**Which shear strain between [110] and [001] gives CaO (rock salt) the isotopically pure lattice thermal conductivity at 300 K we want**

At what shear strain between [110] and [001] does the isotopically pure lattice thermal conductivity at 300 K of CaO (rock salt) come to 27.52 W/(m K) (within 0.10 W/(m K))? To find out, we ran PBEsol calculations in VASP. The available settings are 0, +1.5, +3 and +4.5 %, and no others can be run.

Starting at 0 %, we get 27.86 W/(m K). With the first run at one end of the range and its value too high, the remaining choices all lie on one side. Running +1.5 % gives 27.19 W/(m K). No setting hits the target here. 0 % and +1.5 % sit next to each other and their results bracket 27.52 W/(m K), yet both miss the tolerance. The nearest one is +1.5 %, at 27.19 W/(m K), and interpolating linearly between them puts the target at roughly +0.8 %.